Question: which of 15 crystals that contain selenium has a Grüneisen parameter of 1.052, within 0.040? Method: PBEsol in Quantum ESPRESSO 7.5, one candidate per run.

Earlier calculations give the shear modulus of each candidate. They are listed below.

| candidate | shear modulus (GPa) |
|---|---|
| ZnCdSeS (R3m) | 21.9 |
| La4PSe3 (Pm-3m) | 41.2 |
| RbLaSe2 (R-3m) | 19.8 |
| LiGaSe2 (I-42d) | 17.0 |
| Ca4SeS3 (Pm-3m) | 40.1 |
| Sr4SeS3 (Pm-3m) | 33.1 |
| Sr3CaSe4 (Pm-3m) | 30.3 |
| Ba2TeSe (P4/mmm) | 20.0 |
| Mg3PbSe4 (Pm-3m) | 36.4 |
| LiInSe2 (R-3m) | 30.2 |
| Ba4Se3S (Pm-3m) | 23.6 |
| TiSiSe (P4/nmm) | 92.7 |
| ZnAl2Se4 (I-4) | 25.8 |
| CaSe (P6_3/mmc) | 11.4 |
| K2Li2SeS (Imma) | 17.6 |

For crystals that contain selenium, the shear modulus and the Grüneisen parameter mostly rise together. Earlier results show this. The choice of the next candidate follows it.

The first candidate is Ba4Se3S. Its Grüneisen parameter comes out at 1.499.

Above the target. The search turns to CaSe, whose shear modulus is 11.4 GPa, a lower value. Its result is 1.036.

That is close enough to 1.052. This crystal is the one looked for.